Searching crystals that contain magnesium for a target elastic constant C12

Which of 11 crystals that contain magnesium has an elastic constant C12 of 135.64 GPa, to within 4.00 GPa? Calculations with PBEsol in the unnamed code, one candidate at a time, answer this.

Earlier calculations provide the formation energy for every candidate, shown here.

```
candidate	formation energy (eV/atom)
MgHg4Se5 (I-4m2)	-0.40
MgGa2Se4 (I-4)	-0.76
MgCd4Te5 (R3m)	-0.47
MgGeO3 (R-3)	-2.22
MgHgTe2 (I-42d)	-0.47
Mg3ZnAg2 (P6_3/mmc)	0.05
MgZn3C4N8 (R-3m)	-0.19
Mg2ZrO4 (I-42d)	-2.88
MgZn4O5 (I-4m2)	-1.70
Mg2Pd3O8 (P6_3mc)	-1.17
Mg2SiGeSe6 (R3)	-0.58
```

Earlier results for crystals that contain magnesium show that those with a higher formation energy mostly have a lower elastic constant C12, which guides the choice. Starting with MgGa2Se4, the result is 22.06 GPa. Too low, then, so we look for a lower formation energy and pick MgGeO3 (−2.22 eV/atom). The result is 137.24 GPa. That matches the target of 135.64 GPa, and the search stops after two runs.